Searching crystals of space group P6_3/mmc for a given formation energy

Question: which of 9 crystals of space group P6_3/mmc has a formation energy of -0.56 eV/atom, within 0.08 eV/atom? The formation energy is calculated with SevenNet-l3i5+D3(BJ) in SevenNet, one candidate at a time. The table lists the known mean atomic mass of each candidate.

| candidate | mean atomic mass (u) |
|---|---|
| BaAgBi | 151.39 |
| Rb3Cr2Cl9 | 48.53 |
| MoSe2 | 84.63 |
| Rb3W2Cl9 | 67.37 |
| SiO2 | 20.03 |
| Rb3Mo2Cl9 | 54.81 |
| ScInO3 | 41.55 |
| NaLiCO3 | 14.99 |
| Na2MgPb | 69.37 |

Guide: among crystals of space group P6_3/mmc, earlier results link a higher mean atomic mass with a higher formation energy in most cases.

Starting with Rb3Cr2Cl9, the calculation gives -1.69 eV/atom. Since the value is too low, the next candidate has a higher mean atomic mass: Na2MgPb, with 69.37 u. Result: -0.13 eV/atom. A linear estimate puts the target at a mean atomic mass of about 63.63 u. Rb3W2Cl9, at 67.37 u, is the nearest remaining candidate and gives -1.45 eV/atom. After three runs, the search ends without a match. The results so far and the rule that guided the search put the wanted mean atomic mass between 67.37 u and 69.37 u, but no untried candidate falls in that range. The closest result was that of Na2MgPb, at -0.13 eV/atom.